## Finding the strain along [001] under uniaxial stress that gives WMo3 (Pmma) a chosen density

At what strain along [001] under uniaxial stress does the density of WMo3 (Pmma) reach 12.24 g/cm³, within 0.01 g/cm³? Calculations with EAM in LAMMPS answer this. The choice of setting is limited to 0, +1.2, +2.4 and +3.6 %.

At 0 %, the result is 12.43 g/cm³. The result is too high, and stretching a crystal usually lowers its density. So +2.4 % is the next setting. It yields 12.31 g/cm³. The linear estimate from the last two runs is about +3.8 %. We take +3.6 %, the nearest available, and obtain 12.24 g/cm³. The target is 12.24 g/cm³, and this result lies within the tolerance. We stop here.